For IrMoO5 (Amm2), the aim is a mean nearest-neighbour distance of 1.888 Å, within 0.003 Å, by adjusting the biaxial strain in the (001) plane. Each run is calculated with LDA in SIESTA. Calculations are available only at -2.4, -1.2, 0, +1.2 and +2.4 %.

At −1.2 %, the first run yields 1.860 Å.
Since stretching a crystal usually moves its atoms apart and the present value is too low, 0 % is the natural next setting. It yields 1.875 Å.
A linear estimate from the last two runs puts the target near +1.0 %. The closest setting available is +1.2 %, which gives 1.889 Å.
This falls within the tolerance, which concludes the search.